We search 10 sheets that contain molybdenum for an ionisation energy of 5.4 eV, within 0.1 eV, calculating one candidate after another with rev-vdW-DF2 as implemented in Quantum ESPRESSO.

The table below summarizes what earlier calculations give for the mean nearest-neighbour distance of each candidate.

| candidate | form | mean nearest-neighbour distance (Å) |
|---|---|---|
| MoTe2 | parallel, Te over Te | 2.73 |
| WMoTe4 | 2 layers | 2.74 |
| MoBr2O2 | 2 layers | 2.04 |
| WMoSe4 | single layer | 2.54 |
| MoO3 | single layer | 1.77 |
| MoSe2 | parallel, Se over a hollow | 2.53 |
| MoS2 | 3 layers | 2.41 |
| WMoS4 | single layer | 2.41 |
| Mo2Te3Se | 2 layers | 2.64 |
| MoTeSe | single layer | 2.61 |

The choice is guided by earlier results for sheets that contain molybdenum: those whose mean nearest-neighbour distance is larger mostly have an ionisation energy that is lower.

The first candidate is WMoTe4, with an ionisation energy of 4.9 eV.

Too low, so a smaller mean nearest-neighbour distance is called for. The next choice is MoTeSe, at 2.61 Å, and it yields 5.2 eV.

From a linear estimate based on the last two results, the target lies at a mean nearest-neighbour distance of about 2.52 Å. Among those left, MoSe2 is nearest (2.53 Å) and gives 5.4 eV.

That settles it: this is the crystal the search set out to find.